The question addressed here is which biaxial strain in the (10-10) plane gives WSi2 (P6_222) a volume per atom of 13.9 Å³, with a tolerance of 0.1 Å³. The answer is obtained from r2SCAN calculations in GPAW 26.7.0. Calculations are available only at the following settings: 0, +0.75, +1.5 and +2.25 %.

An initial calculation at 0 % yields 13.4 Å³. With the value too low, the relation that stretching a crystal usually gives it more volume determines the side on which to continue. The run at +1.5 % returns 13.7 Å³. On a linear estimate from the last two runs, the target lies near +2.50 %. The closest setting available is +2.25 %, and the result there is 13.9 Å³. The deviation from 13.9 Å³ is within the tolerance. The search is therefore complete after three runs.